Finding the strain along [001] under uniaxial stress that gives ScVSi2 (Pmc2_1) a target volume per atom

At which strain along [001] under uniaxial stress does the volume per atom of ScVSi2 (Pmc2_1) come to 15.55 Å³, within 0.02 Å³? To answer this, PET-MAD-S 1.6 calculations are run in UPET 0.3.1 at several settings. Runs are available only at the following settings: 0, +1.5, +3 and +4.5 %.

At 0 %, the first calculation gives 15.27 Å³. Because stretching a crystal usually gives it more volume, and the value so far is too low, the workflow moves to +3 %. This run gives 15.48 Å³. From the last two runs, a linear estimate puts the target at about +4.0 %. The run is made at +4.5 %, the nearest available setting, and gives 15.60 Å³. The target of 15.55 Å³ lies between the results for +3 % and +4.5 %, which are neighbouring settings, but neither result is within the tolerance. The closest is +4.5 %, with 15.60 Å³. A straight line between the two results reaches the target at about +3.9 %.